# Adjustment of strain along [0001] under uniaxial stress to reach a specified mean nearest-neighbour distance for SiGe2Pb (P3m1)

A target mean nearest-neighbour distance of 2.490 Å for SiGe2Pb (P3m1), within 0.001 Å, is approached by varying the strain along [0001] under uniaxial stress, with each run computed using r2SCAN in the unnamed plane-wave code. No settings other than -2.25, -1.5, -0.75 and 0 % were available for the calculations.

The search is started at 0 %, where 2.500 Å is obtained. The current value was too high. Given that stretching a crystal usually moves its atoms apart, a run at -1.5 % was carried out, and 2.490 Å was found. The target of 2.490 Å is thus met within the tolerance, and no further runs were required.